Target: a uniaxial stress of 0.46 GPa ± 0.07 GPa for BaCrSb2 (I4/mmm), by adjusting the strain along [001] under uniaxial stress. Calculations: PBEsol, VASP. Settings available for runs: -1.6, -0.8, +0.8 and +1.6 %. Intermediate values are not covered.

We start at -1.6 % and obtain -0.54 GPa.

The value so far is too low. Since more stretching needs more tensile stress, the next setting is +0.8 %, which gives 0.33 GPa.

The last step went the right way but not far enough, so the next run is at +1.6 %. It gives 0.68 GPa.

Between +0.8 % and +1.6 % there is no further setting, and the target 0.46 GPa lies between their results. Neither is within the tolerance. The closest result is 0.33 GPa, from +0.8 %. Interpolating linearly, the target would be met at about +1.10 %.